For AlN (wurtzite) we are looking for the thickness of a film with (10-10) faces that gives a minimum direct gap of 2.914 eV, with a tolerance of 0.010 eV. The calculations use vdW-DF-cx in SIESTA 5.4.2. These calculations use structures that were relaxed with a different method, r2SCAN. The list of possible settings is short: 8.1, 10.8, 13.5 and 16.2 Å. Nothing outside that list can be run.

The first run is at 10.8 Å, and it gives 2.786 eV. That falls short of the target. Since one run can't show the direction, we also try 8.1 Å, which gives 2.664 eV. We moved away from the target there. So the next run is on the other side, at 13.5 Å, and gives 2.870 eV. The direction was right, the step was too small. So we continue to 16.2 Å and get 2.916 eV. This result is close enough to the target of 2.914 eV, which ends the search.

The table below lists every run from this section, in the order we ran them.

```
thickness (Å)  minimum direct gap (eV)
10.8                             2.786
8.1                              2.664
13.5                             2.870
16.2                             2.916
```